### Setting the band gap of Ge2SiN4 (P2_1/m): a search over biaxial strain in the (001) plane

Ge2SiN4 (P2_1/m): the biaxial strain in the (001) plane is sought at which the band gap equals 2.868 eV within 0.020 eV. Runs use LDA in VASP 6.6.1. The available settings are limited to 0, +0.8, +1.6 and +2.4 %.

The search begins at 0 %, with a result of 3.087 eV. Run one sat at the edge of the available settings and came out too high. With one side left to search, +0.8 % is next. Result: 2.981 eV. From a straight line through the two latest results, the target is expected near +1.65 %. At +1.6 %, the nearest setting available, the result is 2.856 eV. The result lies within tolerance. Total: three runs.